Looking through crystals of space group Cm that contain sulfur for a target volume per atom

Using PET-MAD-S 1.6+D3(BJ) in UPET, we search 12 crystals of space group Cm that contain sulfur for one with a volume per atom of 19.9 Å³, allowing a deviation of 0.4 Å³. Candidates are calculated one at a time. We already have the mean atomic mass for all candidates, as listed below.

```
candidate     mean atomic mass (u)
W4Se5S3                        102
Zn2BeHg3S6                      78
MgCdTeS                         74
In4Se3S                         91
Bi3SbTe3Se2S                   132
MgZn5S6                         45
Bi4Te3S3                       131
TiPt2Se4S2                      91
Bi3SbTe3SeS2                   127
In3Se2S                         89
AlIn7S8                         68
Hg4Se3S                        134
```

We can narrow the search with a trend seen in earlier results for crystals of space group Cm that contain sulfur: those with a higher mean atomic mass mostly also have a larger volume per atom.

A first calculation for AlIn7S8 gives 25.7 Å³. The value lies above the target. We therefore choose a crystal with a lower mean atomic mass, namely MgZn5S6 (45 u), which gives 19.8 Å³. Since this is close enough to 19.9 Å³, we have found the crystal and stop here after two runs.